Finding which of the 10 crystals of space group Cc has a static permittivity of 8.6, within 0.1, meant calculating the candidates one after the other, which I did with r2SCAN in the unnamed code.

Each candidate's band gap was already available from earlier calculations, and the table below lists them.

| candidate | band gap (eV) |
|---|---|
| Ga2TeSeS | 2.26 |
| MgZnSeS | 2.92 |
| Ca2MgS3 | 4.04 |
| BeCd2Se3 | 1.78 |
| Ca2MgTe3 | 3.25 |
| Ge2SiN4 | 3.17 |
| MgZnTeSe | 2.37 |
| ZnBeCdTe3 | 2.05 |
| TiGeN2O | 2.97 |
| Ga2S3 | 2.33 |

The choice was guided by earlier results for crystals of space group Cc, where those with a larger band gap mostly have a lower static permittivity.

My first choice was ZnBeCdTe3, and its static permittivity turned out to be 10.2. Since the result was above the target, I moved to MgZnSeS, with a larger band gap of 2.92 eV, and got 7.7. From a straight line through the last two results I estimated a band gap of about 2.61 eV, and MgZnTeSe, at 2.37 eV, was the closest one still untried. Its result was 8.6. That matches 8.6, so this crystal is the one the search was after.